Task: find the pressure that gave BaTiO3 (cubic perovskite) a lattice parameter a of 3.9848 Å, to within 0.0020 Å. The calculations were done with PBE in Quantum ESPRESSO 7.5. The available settings were 0, 1.5, 3 and 4.5 GPa, and no calculations were made between or beyond them.

The search started with a run at 0 GPa, which gave 4.0204 Å.
Given a value that was too high, and given that pressure usually shortens the lattice parameters, the search moved to 3 GPa. The calculation returned 3.9968 Å.
A straight line through the last two runs reached the target at about 4.5 GPa. The nearest available setting was 4.5 GPa, which gave 3.9857 Å.
This fell within the tolerance, so the search was complete after three runs.